Using VASP with PBEsol, we calculate the minimum direct gap of 11 crystals of space group R3m one by one until one comes to 0.7 eV, within 0.1 eV.

Earlier calculations give the volume per atom of each candidate:

\begin{tabular}{lr}
\hline
candidate & volume per atom (Å³) \\
\hline
ScGaO3 & 11.6 \\
MgAlGa3CdS8 & 19.5 \\
Zn3Be2Se2S3 & 18.4 \\
ZrSi2N4 & 10.4 \\
LiAlTe2 & 29.2 \\
ScAgSe2 & 22.9 \\
Mg4HgTe5 & 33.6 \\
Mg5TeSe2S2 & 25.9 \\
Cd2Pb2TeS3 & 31.8 \\
KYBr2Cl2 & 29.7 \\
BaAlInO4 & 14.1 \\
\hline
\end{tabular}

Among crystals of space group R3m, a larger volume per atom has mostly gone with a smaller minimum direct gap in earlier results, and the search uses this as a guide.

1. We begin with KYBr2Cl2, which gives 4.1 eV.
2. The result exceeds the target. We move to a larger volume per atom and take Mg4HgTe5 (33.6 Å³), which yields 0.8 eV.

This crystal falls within the tolerance and is therefore the match. The search took two runs.